Calculations with PBEsol in VASP were used to establish the pressure at which Li2La2Ti3O10 (I4/mmm) attained a minimum direct gap of 2.07 eV, with a tolerance of 0.01 eV. The grid of settings comprised 0, 4, 8 and 12 GPa only.

At 0 GPa, the initial calculation yielded 2.20 eV. The starting run was made at the end of the available range, and its value was too high. Only settings on one side were left, and 4 GPa was tried next. It gave 2.15 eV. A straight line through the last two runs reached the target at about 10.4 GPa. The nearest available setting was 12 GPa, which gave 1.99 eV. The straight line through the previous two runs crossed the target at about 8.0 GPa. At 8 GPa, the setting nearest to this, the value was 2.08 eV. With this result inside the tolerance, the search ended.